# The volume per atom of Mg2GeSnO6 (R3) as a function of the biaxial strain in the (0001) plane

To find the biaxial strain in the (0001) plane for which the volume per atom of Mg2GeSnO6 (R3) equals 10.980 Å³ within 0.010 Å³, we run a series of MACE-MPA-0 calculations in MACE 0.3.16. Runs are only possible at the following settings: -0.5, 0, +0.5 and +1 %.

The first run, at 0 %, gives 10.903 Å³. So far the value is too low. Since stretching a crystal usually gives it more volume, the next run moves to the side that this points to, with +1 %, and gives 11.053 Å³.

A straight line through the last two runs reaches the target at about +0.51 %. The nearest available setting is +0.5 %, which gives 10.977 Å³. That is within the tolerance, so the search stops here.

The runs discussed so far are gathered below, listed in the sequence in which they were done.

```json
[
  {"strain (%)": 0, "volume per atom (Å³)": 10.903},
  {"strain (%)": 1, "volume per atom (Å³)": 11.053},
  {"strain (%)": 0.5, "volume per atom (Å³)": 10.977}
]
```